### Tuning the Fermi velocity of TiTaAl2 (Pmmm) by pressure

Goal: a Fermi velocity of 4.77 ×10⁵ m/s for TiTaAl2 (Pmmm), within 0.01 ×10⁵ m/s, by choice of pressure. The runs are done with r2SCAN+rVV10 in VASP. Only the settings 0, 1.5, 3 and 6 GPa are available for runs.

The search begins at 0 GPa, with a result of 4.66 ×10⁵ m/s. The first result, taken at an end of the range, was too low. This leaves only one direction open. Running with 3 GPa gives 4.72 ×10⁵ m/s. The last two runs define a line that meets the target near 5.5 GPa. Running at 6 GPa, the nearest setting, gives 4.77 ×10⁵ m/s. The result lies within the tolerance, and the target of 4.77 ×10⁵ m/s is met after three runs.